The density of Ti5Ta3Si8 (Pmm2) as a function of share of Ti replaced by Hf: locating a target value

At what share of Ti replaced by Hf does the density of Ti5Ta3Si8 (Pmm2) reach 7.56 g/cm³, to within 0.20 g/cm³? We answer this with PBE calculations in the unnamed code. Since calculations could be done at 0, 20, 60, 80 and 100 % only, the question must be answered among these values.

At 100 %, the starting point, the result is 10.03 g/cm³. The first run used a setting at the end of the available range, and its result was too high. Only settings on one side therefore remain, and the next to try is 60 %, which gives 8.83 g/cm³. Fitting a straight line to the last two runs puts the target at about 18 %. We take 20 %, as close as we can get, and find 7.53 g/cm³. This is within the tolerance, so the search ends here.